Using VASP with PBEsol, runs at several values of the strain along [010] under uniaxial stress are made until the transverse strain of Li8SiGeO8 (Amm2) is within 0.04 % of -0.21 %. Runs are available only at the following settings: -1.6, -0.8, +0.8 and +1.6 %.

At -1.6 %, the starting point, the result is 0.39 %. The value so far is too high. Since a crystal that is stretched in one direction usually shrinks across it, the next setting to try is -0.8 %, and it gives 0.20 %.

From a straight line through the two latest results, the target should be reached at roughly +0.93 %. At +0.8 %, the nearest setting available, the result is -0.19 %. This is close enough to -0.21 %, so no further runs are needed.